At which pressure does the lattice parameter c of Hf2Sn2Pb3C3 (R3m) reach 58.7659 Å, within 0.0400 Å? We answer this with PET-OMAD-S calculations in UPET. Only a fixed set of settings can be used. These are 0, 2, 4 and 6 GPa.

The first setting is 0 GPa. It gives 59.4822 Å. With the value too high, and knowing that pressure usually shortens the lattice parameters, we choose 4 GPa. This run gives 58.9874 Å. Fit a straight line to the last two points. It predicts the target at about 5.8 GPa. So we try 6 GPa, which gives 58.7794 Å. The value matches 58.7659 Å within the tolerance, and no further run is needed.